Calculations with PBEsol in VASP determine the strain along [111] under uniaxial stress that brings the minimum direct gap of LaAlO3 (cubic perovskite) to 3.21 eV within 0.02 eV. The available settings are limited to -4.5, -3, -1.5 and 0 %.

The first run, at 0 %, gives 3.52 eV. -3 % is tried next, as the first run, made at the outermost setting, came out too high and left settings on one side only. Result: 3.31 eV. The last two runs, joined by a straight line, put the target near -4.4 %. At -4.5 %, the closest setting available: 3.20 eV. Done: -4.5 %, 3.20 eV, after three runs.